**Matching a wanted density within a set of crystals of space group P3m1**

Which of 13 crystals of space group P3m1 has a density of 6.47 g/cm³, within 0.20 g/cm³? The density is calculated for one candidate at a time, with MACE-MPA-0 in MACE 0.3.16.

The mean atomic mass is known for all candidates. It is listed below.

| candidate | mean atomic mass (u) |
|---|---|
| Co8Pd3Ir3 | 97.67 |
| GaIn3N4 | 58.78 |
| Ge2Pb5C3 | 121.73 |
| ZnBeO2 | 26.60 |
| TaV2CN2 | 53.81 |
| TaMo5N6 | 62.06 |
| Al3Ga3As4N2 | 51.48 |
| CaGaSnH | 57.38 |
| Al2GaP3 | 36.10 |
| Zn2SeO | 56.43 |
| TiAl3Cu | 38.47 |
| Sc2BN3 | 23.79 |
| CdHg2Te2Se | 141.29 |

We choose candidates using a trend in earlier results for crystals of space group P3m1. In these, the density is mostly higher when the mean atomic mass is higher.

For Ge2Pb5C3, the first candidate, the calculated density is 8.63 g/cm³.

This is too high, so the next candidate has a lower mean atomic mass: Co8Pd3Ir3, with 97.67 u. It gives 12.59 g/cm³.

For Co8Pd3Ir3, the value moved away from the target. The rule of thumb fails here, and the mean atomic mass alone does not decide the result. The search continues. Since the value is too high, we move to a lower mean atomic mass. The candidate is Sc2BN3 (23.79 u), which gives 3.37 g/cm³.

A linear estimate from the last two results gives a mean atomic mass of about 48.63 u. The closest remaining candidate is Al3Ga3As4N2, at 51.48 u. It gives 4.51 g/cm³.

The value falls short of the target. GaIn3N4, whose mean atomic mass is higher at 58.78 u, is calculated next. It gives 6.48 g/cm³.

This matches the target of 6.47 g/cm³. The search stops with this crystal.